Using PBEsol in VASP, candidates from 11 crystals of space group Pmm2 that contain selenium are calculated in turn to find a transverse speed of sound of 2.086 km/s, within 0.040 km/s. Known mean nearest-neighbour distance of the candidates, taken from earlier calculations:

| candidate | mean nearest-neighbour distance (Å) |
|---|---|
| BeCdTeSe | 2.425 |
| TlCuSeS | 2.390 |
| Mg3HgSe2S2 | 2.498 |
| Zn3HgTe2Se2 | 2.538 |
| Zn4Te3Se | 2.539 |
| Hg4SeS3 | 2.563 |
| CdHgTeSe | 2.702 |
| Zn4TeSeS2 | 2.403 |
| Cd4TeSe3 | 2.659 |
| MgMnTeSe | 2.585 |
| Be3CdTe3Se | 2.379 |

The choice follows earlier results for crystals of space group Pmm2 that contain selenium: those with a larger mean nearest-neighbour distance mostly have a lower transverse speed of sound.

A first calculation for Zn3HgTe2Se2 gives 1.850 km/s.

That is below the target, so the next candidate should have a smaller mean nearest-neighbour distance: BeCdTeSe, whose mean nearest-neighbour distance is 2.425 Å. It gives 2.093 km/s.

Close enough to 2.086 km/s, so this crystal is the one looked for.